The mean nearest-neighbour distance of crystals of two elements and the search for a target value

Here 12 crystals of two elements are screened for a mean nearest-neighbour distance of 1.804 Å, within 0.020 Å. The mean nearest-neighbour distance of each candidate is computed separately with r2SCAN in the unnamed plane-wave code.

Each candidate's mean atomic mass is already available. The values are given below.

| candidate | mean atomic mass (u) |
|---|---|
| TiAl3 (Cmmm) | 32.20 |
| Na3N (ReO3 type) | 20.74 |
| Si3N4 (Fd-3m) | 20.04 |
| VW3 (Cmmm) | 150.62 |
| SrZn5 (P6/mmm) | 69.09 |
| AlAg (P3m1) | 67.43 |
| NiCu3 (Cmmm) | 62.33 |
| Al3Cd (P-6m2) | 48.34 |
| Ti2Ni (I4/mcm) | 51.48 |
| NaAu (Fd-3m) | 109.98 |
| InAg3 (Cu3Au type) | 109.61 |
| InCu3 (P6_3/mmc) | 76.36 |

Within crystals of two elements, earlier results show a trend. Those whose mean atomic mass is higher mostly have a mean nearest-neighbour distance that is larger. This trend guides which candidate is taken next.

The first calculation is for SrZn5. It yields a mean nearest-neighbour distance of 2.717 Å. Since the result lies above the target, a crystal with a lower mean atomic mass is taken next: Si3N4, at 20.04 u, which gives 1.803 Å. With this result, the target of 1.804 Å is met within the tolerance. The crystal sought has thus been found.